Goal: which of 13 crystals of space group P4/mmm has a formation energy of -1.7831 eV/atom, within 0.0900 eV/atom? Formation energy calculated one candidate at a time, with WC in GPAW.

Table of candidates with their known mean atomic mass:

```
candidate,mean atomic mass (u)
CaCuO2,33.9
HfTiN2,63.6
Ti2InW,98.6
HfTaB2,95.3
TiRu2W,108.5
Al2PtIr,110.3
Cs2TaNbO6,63.6
SrCaF4,33.9
CaNiO2,32.7
Ca2MgAsN,38.7
Ca2MgPN,29.9
Ca2MgSbN,48.0
In2SbP,95.6
```

We pick using a trend seen before in crystals of space group P4/mmm. Those with a higher mean atomic mass mostly have a higher formation energy. The trend is not assumed beyond crystals of space group P4/mmm.

Began with CaNiO2, which gives -1.9029 eV/atom. Too low a result points to a higher mean atomic mass, and CaCuO2, at 33.9 u, is calculated next, yielding -1.8290 eV/atom. The crystal we looked for is found. The search ends.